### A survey of crystals that contain sulfur for a chosen minimum direct gap

Calculations with GLLB-SC in GPAW are used to identify which of 11 crystals that contain sulfur reaches a minimum direct gap of 2.7 eV, within 0.1 eV, by taking the candidates one at a time. Before these calculations, the crystal structures had been relaxed with a different method, namely PBEsol. For each candidate, the mean atomic mass is known in advance, as shown in the following table.

| candidate | mean atomic mass (u) |
|---|---|
| MgZnS2 (R3m) | 38 |
| Zn5HgTe5S (Cm) | 100 |
| BaPbC2S2N2Cl2 (Pm) | 53 |
| RuS2 (Pa-3) | 55 |
| Zn3HgSe2S2 (Amm2) | 77 |
| Cs2RbKS6 (Cm) | 58 |
| ZnCdSeS (Pmm2) | 72 |
| BaSr2S3 (P-3m1) | 68 |
| Zn4SeS3 (Pm) | 55 |
| MgCd5S6 (P3m1) | 65 |
| Hf2Sn2SeS7 (P1) | 75 |

The choice of candidates is guided by what earlier results show for crystals that contain sulfur, namely that those with a higher mean atomic mass mostly have a smaller minimum direct gap.

The first candidate is Zn4SeS3, and its minimum direct gap comes out as 3.2 eV. That result is too high, so a crystal with a higher mean atomic mass comes next: Cs2RbKS6, whose mean atomic mass is 58 u. It gives 3.0 eV. Since the value lies above the target, we turn to a crystal with a higher mean atomic mass, namely MgCd5S6 with 65 u, and obtain 2.7 eV. This crystal is therefore the one the search was looking for.